For BaCl2 (fluorite), the thickness of a film with (111) faces giving an ionisation energy of 7.094 eV within 0.003 eV is located with PBE calculations in Quantum ESPRESSO. The settings available for runs are limited to 4.3, 8.5, 12.8 and 17.1 Å.

A first run is made at 8.5 Å, giving 7.071 eV. This is too low, and the direction is not yet known, so a second run is made at 4.3 Å. It gives 7.000 eV.

This moved away from the target, so the next run is made at 12.8 Å on the other side, yielding 7.095 eV. Since the target is reached within the tolerance, the search is complete.